Which of 10 crystals of space group P6_3/mmc has an effective hole mass of 0.218 mₑ, within 0.050 mₑ? The effective hole mass is calculated for one candidate at a time with r2SCAN+rVV10 in VASP 6.6.1.

The table lists the minimum direct gap of each candidate as obtained in earlier calculations.

```json
[
  {"candidate": "WS2", "minimum direct gap (eV)": 1.9},
  {"candidate": "WSe2", "minimum direct gap (eV)": 1.6},
  {"candidate": "MoTe2", "minimum direct gap (eV)": 1.1},
  {"candidate": "MoSe2", "minimum direct gap (eV)": 1.5},
  {"candidate": "MoS2", "minimum direct gap (eV)": 1.7},
  {"candidate": "InTe", "minimum direct gap (eV)": 0.8},
  {"candidate": "BP", "minimum direct gap (eV)": 1.0},
  {"candidate": "InSe", "minimum direct gap (eV)": 0.8},
  {"candidate": "KMgBO3", "minimum direct gap (eV)": 5.0},
  {"candidate": "RbMgBO3", "minimum direct gap (eV)": 5.0}
]
```

Among crystals of space group P6_3/mmc, a larger minimum direct gap has mostly gone with a larger effective hole mass in earlier results. The choice of candidates follows this rule.

MoS2 is taken first and gives 0.733 mₑ.

Too high, so the search turns to a smaller minimum direct gap, choosing InTe (0.8 eV), which gives 0.185 mₑ.

This crystal is therefore the one sought, and the search ends.